This entry searches for the biaxial strain in the (11-20) plane at which the volume per atom of WMo6C7 (P-6m2) is 10.64 Å³, allowing 0.02 Å³. r2SCAN calculations in VASP supply the values. The calculations can be set up at -1.6, -0.8, 0, +0.8 and +1.6 %, and at no other settings.

First run: at 0 %, the value is 10.39 Å³.

So far the result is too low. It is known that stretching a crystal usually gives it more volume. That points to +0.8 % as the next setting, and it gives 10.51 Å³.

The straight line through the two latest points crosses the target at roughly +1.67 %. At +1.6 %, the nearest setting, the value is 10.63 Å³.

That is close enough to the target of 10.64 Å³, and the search stops after three runs.

For reference, here are all of these runs in the order they were carried out.

```
strain (%),volume per atom (Å³)
0,10.39
0.8,10.51
1.6,10.63
```